Our aim is to find the strain along [010] under uniaxial stress at which ScInSi2O7 (C2) has a volume per atom of 12.184 Å³, within 0.009 Å³. To this end we carry out a series of PBE calculations in GPAW. We should keep in mind that runs are possible only at 0, +1, +2 and +3 %.

The search opens with a run at 0 %, which gives 12.156 Å³. So far the result is too low. Physics tells us that stretching a crystal usually gives it more volume, and following that hint we move to +1 %, where the value comes out at 12.200 Å³. The target of 12.184 Å³ falls between the results for 0 % and +1 %, two adjacent settings, and neither is close enough to count. We therefore report the closer one, +1 %, with 12.200 Å³, and note that a linear estimate puts the target at about +0.6 %.